We seek the biaxial strain in the (001) plane that brings the mean nearest-neighbour distance of Ta3NbAs3P (C2) to 2.5903 Å, within 0.0004 Å, using PBE calculations in VASP 6.6.1. The admissible settings are 0, +0.8, +1.6 and +2.4 %, and no others.

Starting at +2.4 %: 2.5945 Å.

Result so far: too high. Known relation: stretching a crystal usually moves its atoms apart. Next setting accordingly: +1.6 %. Value: 2.5924 Å.

The linear estimate is about +0.80 %, and the nearest setting available is +0.8 %. It gives 2.5901 Å.

The target is 2.5903 Å, and this result is within the tolerance. Total: three runs.